Which of 9 crystals that contain yttrium has a volume per atom of 12.922 Å³, within 0.600 Å³? The volume per atom is calculated with PET-OMAD-S in UPET, one candidate at a time. The mean atomic mass of each candidate is already known and listed below.

| candidate | structure | mean atomic mass (u) |
|---|---|---|
| YAl2N3 | P-3m1 | 30.8 |
| Y3Al3Ga2N8 | Cm | 37.4 |
| KYSe2 | R-3m | 71.5 |
| Y2CdS4 | spinel | 59.8 |
| Y2ScAlGaN5 | Cm | 39.0 |
| Y6GaPbBC | P4mm | 83.3 |
| Y6ScAlN8 | P2/m | 44.8 |
| YSc2AlN4 | R3m | 32.7 |
| YScPb | I4/mmm | 113.7 |

Earlier results for crystals that contain yttrium show that those with a higher mean atomic mass mostly have a larger volume per atom. This guides the choice of candidates.

Candidate 1, Y2ScAlGaN5, yields 11.698 Å³.

Below target, so the search moves to Y6ScAlN8, with a higher mean atomic mass (44.8 u), and obtains 13.168 Å³.

This crystal meets the target of 12.922 Å³, and the search stops here.